Task: find which of 12 crystals of three elements has an elastic constant C12 of 161.44 GPa within 6.00 GPa, calculating the elastic constant C12 with MACE-MPA-0 in MACE for one candidate at a time.

Each candidate's volume per atom, taken from earlier calculations, is listed below.

```
candidate          volume per atom (Å³)
Hf5CN4 (R-3m)                      11.8
ScCo4Si (P-6m2)                    13.0
AlGa4As5 (R3m)                     23.6
LiMg2Hg (Heusler)                  19.4
TiSiO4 (P-3m1)                     20.6
Co7Pd6Pt (P4/mmm)                  13.4
HgPbTe2 (P-4m2)                    43.3
CoNi6Pd (P4/mmm)                   11.6
Al5CoW2 (P4/mmm)                   14.2
Al6AsP5 (P3m1)                     21.1
Ti7TaC4 (R3m)                      13.3
InCuAg (P3m1)                      17.6
```

The choice is guided by earlier results for crystals of three elements: a larger volume per atom mostly means a lower elastic constant C12. For AlGa4As5, tried first, the elastic constant C12 comes out at 46.79 GPa. The result is too low. CoNi6Pd, with the smaller volume per atom of 11.6 Å³, follows and gives 164.28 GPa. This matches 161.44 GPa within the tolerance, so this crystal is the one looked for.